Among 9 crystals that contain oxygen, one is to be found whose mean nearest-neighbour distance equals 1.99 Å within a tolerance of 0.01 Å. The candidates are calculated one after another, with SevenNet-0 in SevenNet. Values of mean atomic mass, already available for all candidates, are listed here.

```
candidate	structure	mean atomic mass (u)
Cs6IBrO2	P4/mmm	104
Ag3AsO3	R3c	64
BaScNbSnO6	R3m	49
La2Ti3CoO10	I-4m2	40
ScTaO4	Cmc2_1	48
Na2NbVO6	Fm-3m	29
InAgO	C2/m	80
Ta4S5O5	P-1	69
CaMoPb2O6	Fm-3m	65
```

For crystals that contain oxygen, earlier results indicate that the mean nearest-neighbour distance is mostly larger where the mean atomic mass is higher. This trend is used in choosing the next candidate.

Ag3AsO3 is calculated first. The result is 2.01 Å. This is too high, so a crystal with a lower mean atomic mass is taken next: BaScNbSnO6, whose mean atomic mass is 49 u. It gives 2.14 Å. For BaScNbSnO6, the value departs from the target instead of approaching it, which shows that the mean atomic mass is not the only factor. The search goes on. As the result is too high, La2Ti3CoO10 is taken next, its mean atomic mass of 40 u being lower. The calculation gives 1.99 Å. This crystal meets the target within the tolerance, and no further candidates are examined after three runs.